### Mean nearest-neighbour distance of Si (Ia-3) as a function of share of Si replaced by Ge

Calculations with Tersoff in LAMMPS are used to find the share of Si replaced by Ge at which Si (Ia-3) has a mean nearest-neighbour distance of 2.3847 Å, within 0.0040 Å. Runs are restricted to 0, 12.5, 50, 87.5 and 100 %.

The first run, at 100 %, gives 2.3970 Å. The first run was made at one end of the available settings, and its value was too high. Only settings on one side remain, so 50 % was run next. It gave 2.3568 Å.

A straight-line estimate through the last two points gives about 85 %. The nearest available setting is 87.5 %, and it yields 2.3862 Å. With this, 2.3847 Å is reached within the tolerance, and no further setting is tried.